Calculations with SCAN in VASP, done one candidate at a time, were used to find which of 12 crystals of four elements has a band gap of 2.917 eV, within 0.200 eV. Before these calculations, all crystal structures were relaxed with PBE. The mean atomic mass of each candidate is already known:

| candidate | structure | mean atomic mass (u) |
|---|---|---|
| LuYAl2O6 | R32 | 41.38 |
| Ta2Nb2CN3 | P3m1 | 75.22 |
| ZrHfSnS6 | P3m1 | 64.53 |
| Rb2TaNbO6 | I4mm | 54.08 |
| Si3Ge2PbC2 | Cmm2 | 57.59 |
| YScAl2O6 | R32 | 28.38 |
| Ba2NbRuO6 | P4/mmm | 56.46 |
| CaZr2SnO6 | P4/mmm | 43.72 |
| Al2In2BN5 | R3m | 36.44 |
| Sr2ZrHfO6 | Pmna | 54.09 |
| ScAl2InN4 | Pmm2 | 33.72 |
| Ca2Mg4Bi3As | Cm | 87.92 |

For crystals of four elements, previous results show a trend: higher mean atomic mass, mostly smaller band gap. The choice of candidates follows it. Ca2Mg4Bi3As first: 0.669 eV. Too low, so next a crystal with a lower mean atomic mass: ZrHfSnS6 (64.53 u), which gives 0.000 eV. Contrary to the rule of thumb, ZrHfSnS6 lands further from the target, so more than mean atomic mass matters. Since the value is too low, a lower mean atomic mass is needed. LuYAl2O6, with 41.38 u, gives 5.881 eV. Fitting a line through the last two results gives a mean atomic mass of roughly 53.05 u. Of the remaining crystals, Rb2TaNbO6 comes closest with 54.08 u, and gives 2.300 eV. The result is too low. CaZr2SnO6, whose mean atomic mass is 43.72 u and so lower, gives 2.882 eV. This crystal meets the target within the tolerance. Total: five runs.